Search for ZrGeO3 (I4/m): at what pressure is the minimum direct gap equal to 1.801 eV, within 0.009 eV? Each run is a rev-vdW-DF2 calculation in Quantum ESPRESSO. Runs are available only at 0, 0.5, 1 and 1.5 GPa.

The search starts at 0.5 GPa. The result is 1.914 eV. This is above the target. To find the direction, a second run is made at 1.5 GPa. It gives 1.797 eV. This meets the target of 1.801 eV. No further runs.